The aim was to find the strain along [010] under uniaxial stress at which the volume per atom of Si5GePb2 (Cm) came to 24.24 Å³, within 0.02 Å³. The runs used PBEsol in VASP 6.6.1. Only a fixed set of settings was available for the simulations: -3, -2, -1 and 0 %.

A first calculation at -2 % yielded 24.11 Å³. The value so far was too low. Since stretching a crystal usually gives it more volume, the next run used 0 %, which gave 24.37 Å³.

Drawing a straight line through the two latest results suggested about -1.0 %. The nearest setting, -1 %, gave 24.25 Å³. At -1 %, with 24.25 Å³, the target of 24.24 Å³ was met. The search took three runs.